This search looks for the biaxial strain in the (001) plane that brings the volume per atom of Si2GeO6 (C2) to 13.712 Å³, to within 0.030 Å³, using PBEsol in GPAW 26.7.0. Because runs can only be performed at 0, +1, +2 and +3 %, the question comes down to choosing among these settings.

A first calculation at 0 % yields 13.073 Å³. It is known that stretching a crystal usually gives it more volume. Since the value found so far is too low, the search shifts accordingly to +1 %, where the result is 13.282 Å³. Fitting a straight line to the last two points puts the target near +3.1 %. At +3 %, the nearest setting available, the result is 13.709 Å³. That falls inside the tolerance, which brings the search to a close.